# Adjusting the minimum direct gap of BP (wurtzite) by varying the biaxial strain in the (0001) plane

For BP (wurtzite), the biaxial strain in the (0001) plane is to be found at which the minimum direct gap comes to 2.563 eV ± 0.010 eV. Each setting is calculated with PBEsol in GPAW. Within this protocol, a run can be made at each of -1, 0, +1 and +2 %, and at no setting outside this list.

A first calculation at +1 % returns 2.625 eV. This is too high. One run does not show which way to move, so a second run is made at −1 %. It gives 2.753 eV.

Assuming a straight-line dependence through the last two runs, the target would be met at about +2.0 %. At +2 %, the nearest available setting, the result is 2.560 eV. This value satisfies the tolerance, so the protocol stops at this point.